The task is to find which of 12 crystals of space group Pmm2 has a formation energy of -0.684 eV/atom, within 0.100 eV/atom. We calculate the formation energy one candidate at a time with PBE in CP2K.

Each candidate's mean atomic mass is already known and appears below.

```
candidate   mean atomic mass (u)
Ni2PtSi2Ge                 73.54
BaCaZr2O6                  45.59
Zr2Pb2I3N3                101.96
Al4As3P                    45.46
TaVN2                      64.98
GeSn2Pb5                  168.26
YAl2InN4                   39.21
Li2TaNbO6                  38.37
Sc2AlInN4                  35.97
ZrHfTi2Ge4                 82.00
Ge7Pb                      89.45
BaTiTe2H2                  73.74
```

Among crystals of space group Pmm2, those with a higher mean atomic mass mostly have a higher formation energy, according to earlier results. We use this to choose the next candidate.

We start with GeSn2Pb5, which gives 0.183 eV/atom. That is too high, so the next candidate has a lower mean atomic mass: Ge7Pb, at 89.45 u. It gives 0.088 eV/atom. The result exceeds the target. We move to a lower mean atomic mass and take TaVN2 (64.98 u), which yields -1.166 eV/atom. A linear estimate places the target at about 74.39 u in mean atomic mass, so we run BaTiTe2H2, whose mean atomic mass of 73.74 u is nearest. The result is -0.645 eV/atom. The result lies within the tolerance, so this is the crystal we look for, found after four runs.